Adjusting thickness of a film with (001) faces to set the surface energy of Al2O3 (C2/m)

Calculations with PBE in CP2K 2026.2 were used to find the thickness of a film with (001) faces at which the surface energy of Al2O3 (C2/m) came to 1.500 J/m², to within 0.001 J/m². Runs were available for 5.5, 11, 16.5 and 22 Å, and only for these.

The run at 11 Å came first and yielded 1.490 J/m².

Too low so far. The direction could not be told from one run, so a run at 22 Å was added, which gave 1.502 J/m².

The runs at 11 Å and 22 Å fell on opposite sides of the target. A run at 16.5 Å, in between, gave 1.500 J/m².

This was within the tolerance, and the search ended after three runs.